**Screening crystals of space group I-4 by effective electron mass**

The aim is to find, among 9 crystals of space group I-4, one with an effective electron mass of 0.112 mₑ ± 0.009 mₑ. Candidates are calculated one by one with HSE06 in the unnamed plane-wave code.

Earlier calculations provide the band gap for all candidates. They are listed here.

| candidate | band gap (eV) |
|---|---|
| CdCuAgGeTe4 | 0.617 |
| MgBePb2As4 | 0.378 |
| AlGaS5 | 2.845 |
| TlCu2BSe4 | 1.021 |
| CaMgGaAgSe4 | 2.409 |
| SiSnPb2P4 | 0.423 |
| CdCuAgSiS4 | 2.150 |
| MgGaInTe4 | 2.143 |
| LiGa2AgSe4 | 2.302 |

Earlier results for crystals of space group I-4 show that those with a larger band gap mostly have a larger effective electron mass. This guides the choice. A first calculation on AlGaS5 gives 0.595 mₑ. To bring the value down, a crystal with a smaller band gap is chosen. This is MgBePb2As4 (0.378 eV), which gives 0.043 mₑ. The linear estimate for the band gap is about 0.686 eV. CdCuAgGeTe4 comes closest among the remaining candidates, at 0.617 eV. Result: 0.070 mₑ. Drawing a straight line through the last two results gives a band gap near 0.989 eV. Next is TlCu2BSe4, with 1.021 eV. It gives 0.113 mₑ. This meets the target of 0.112 mₑ. The search ends here.